**Worked example: choosing from crystals that contain mercury by mean nearest-neighbour distance**

Here we search 13 crystals that contain mercury for a mean nearest-neighbour distance of 3.18 Å, allowing 0.03 Å either way. Every calculation is a PBE run in VASP 6.6.1, made for one candidate before moving on. The mean atomic mass of each candidate is already known and is given in the table below.

```
candidate,mean atomic mass (u)
Mg2Zn2HgO5 (R3m),46.00
Mg2Co3HgO6 (P3m1),43.50
CaZn2HgS4 (P3m1),62.46
CaCdHg6S8 (P-42m),100.78
SrHg2Si2 (I4/mmm),108.99
Mn2HgGe (Pmmm),95.77
TiHgN2 (P3m1),69.12
ZnHg2S3 (C2),93.79
GaHgO2 (Cmmm),75.58
Hg4Te3Se (P-43m),158.02
Ca2Hg3Sn (R-3m),133.44
HgGeBiSb (R3m),150.99
Zn2BeHg2Te5 (R3m),117.90
```

Previous results for crystals that contain mercury suggest that a higher mean atomic mass generally accompanies a larger mean nearest-neighbour distance. The choice of candidate is guided by this. The first candidate is CaZn2HgS4, whose mean nearest-neighbour distance comes out at 2.45 Å. Too low, so a higher mean atomic mass is wanted. We take Ca2Hg3Sn (133.44 u), which yields 3.18 Å. This crystal is therefore the one we wanted, found after two runs.